On the share of La replaced by Li required for a given lattice parameter a of La (fcc)

The aim is to find the share of La replaced by Li at which the lattice parameter a of La (fcc) equals 4.753 Å, within a tolerance of 0.040 Å. The calculations use PET-OMAD-S in UPET 0.3.1. The set of settings at which calculations were possible is limited to 0, 25, 75 and 100 %.

At 100 %, the initial run yields 4.325 Å. A value that is too low at an extreme setting leaves only one direction open. Accordingly, 25 % was examined next, and it gave 4.977 Å. The last two results, joined by a straight line, indicate a setting of about 51 %. The next run uses the closest available value, 75 %, and gives 4.777 Å. With this result inside the tolerance, the search is complete after three runs.